# A crystal with a set maximum zone-centre phonon frequency without LO shift, chosen from crystals of two elements

The task is to find, among 12 crystals of two elements, a crystal whose maximum zone-centre phonon frequency without LO shift lies within 30.00 cm⁻¹ of 546.31 cm⁻¹. Candidates are calculated one after the other with r2SCAN+D3(BJ)-ATM in the unnamed code. For each candidate, the volume per atom is already known from earlier calculations and is given below.

| candidate | volume per atom (Å³) |
|---|---|
| NaF (rock salt) | 11.947 |
| SnO2 (Pbcn) | 11.799 |
| HfSe2 (P2_1/c) | 22.931 |
| Si3N4 (P31c) | 10.385 |
| TiN (rock salt) | 9.411 |
| CdCl2 (R-3m) | 25.031 |
| GaS (P6_3mc) | 21.705 |
| NaI (rock salt) | 32.835 |
| NaBr (rock salt) | 25.700 |
| GeO2 (I-42d) | 15.705 |
| Rb2Se (antifluorite) | 42.549 |
| NaCl (rock salt) | 21.577 |

Since earlier results for crystals of two elements show that those with a larger volume per atom mostly have a lower maximum zone-centre phonon frequency without LO shift, the volume per atom of each candidate offered a guide to where its maximum zone-centre phonon frequency without LO shift would lie.

Rb2Se is calculated first. Its maximum zone-centre phonon frequency without LO shift is 105.07 cm⁻¹. This is too low, so a crystal with a smaller volume per atom is next: NaBr, whose volume per atom is 25.700 Å³. It gives 146.99 cm⁻¹. With the value too low, a candidate with a smaller volume per atom follows. NaF, whose volume per atom is 11.947 Å³, gives 270.23 cm⁻¹. This is below the target, and TiN is chosen next for its smaller volume per atom of 9.411 Å³. It yields 530.27 cm⁻¹. This is the crystal sought, since its result meets the target of 546.31 cm⁻¹.